**Locating the biaxial strain in the (100) plane at which Si2GeO6 (C222) reaches a target minimum direct gap**

Using GPAW 26.7.0 with LDA, we locate the biaxial strain in the (100) plane at which Si2GeO6 (C222) reaches a minimum direct gap of 4.370 eV to within 0.020 eV. All calculations use structures that we first relax with r2SCAN. The available settings are limited to 0, +1.2, +2.4 and +3.6 %.

Our starting point is 0 %, with a result of 4.672 eV. Since the first run starts from the edge of the range and gives too high a value, the search can only move one way. The run with +1.2 % follows and gives 4.541 eV. From a straight line through the two most recent runs, the target lies at roughly +2.8 %. At +2.4 %, the closest available setting, we find 4.380 eV. The search therefore ends after three runs, since the result falls within the tolerance.